## Setting the density of Nb3Pt (Pm-3n) through the biaxial strain in the (001) plane

The biaxial strain in the (001) plane is sought at which the density of Nb3Pt (Pm-3n) reaches 11.038 g/cm³, within 0.020 g/cm³. This is answered by calculations with PET-OMat-S in UPET 0.3.1. No settings other than -1, 0, +1 and +2 % can be used for the runs.

At +2 %, a first value of 10.870 g/cm³ is obtained.
The present value is too low. The side to search is set by a known relation: stretching a crystal usually lowers its density. Accordingly 0 % is used. It yields 11.192 g/cm³.
The last two runs are joined by a straight line. It meets the target at about +1.0 %. At +1 %, the nearest setting, 11.030 g/cm³ is found.
This lies within the tolerance of the target. The search is finished after three runs.